Goal: the share of Ni replaced by Co where LaNi5 (P6/mmm)'s net spin moment per atom comes to 0.977 μB, within 0.050 μB. Calculations are done with PBEsol in GPAW. The available settings are 0, 20, 60, 80 and 100 %, and no others.

At 60 %, the first run gives 0.796 μB.

Too low. One point cannot show the direction. We try 0 % and get 0.222 μB.

From the last two runs, a straight line puts the target at about 79 %. The nearest setting is 80 %. There we get 0.961 μB.

The value lies within the tolerance, so we stop.

The table below lists all runs in the order in which they were made.

| share replaced (%) | net moment per atom (μB) |
|---|---|
| 60 | 0.796 |
| 0 | 0.222 |
| 80 | 0.961 |